Using G0W0@PBE in ABINIT, we search for the pressure at which the band gap of InP (zinc blende) lies within 0.020 eV of 1.749 eV. The calculations were done on structures relaxed beforehand with a separate method, PBEsol. We are restricted to the settings 0, 2, 4 and 6 GPa, and no other runs can be performed.

Starting at 0 GPa, we find 1.280 eV.

The value from the first run, made at an extreme setting, is too low. Because no setting lies further out on that side, the search must turn toward the others, and the next run, with 4 GPa, gives 1.619 eV.

From a linear estimate through the last two runs, the target should lie near 5.5 GPa. The closest setting on offer is 6 GPa, which gives 1.758 eV.

Since this is close enough to the target of 1.749 eV, no further runs are needed.

All of the runs described above appear in the following table, kept in their original order.

```
pressure (GPa),band gap (eV)
0,1.280
4,1.619
6,1.758
```